**Matching the electron affinity of CdO (rock salt) to a target through the thickness of a film with (001) faces**

At which thickness of a film with (001) faces does the electron affinity of CdO (rock salt) reach 4.851 eV, within 0.010 eV? Calculations with r2SCAN in VASP answer this. Runs are available only at 4.7, 9.4, 14.1 and 18.8 Å.

Starting at 14.1 Å, we obtain 4.821 eV. Since the value is too low and one run leaves the direction open, we test 4.7 Å and get 4.644 eV. The step went astray. At 18.8 Å, on the other side, the result is 4.853 eV. That is within tolerance, so no further run is needed. The search took three runs.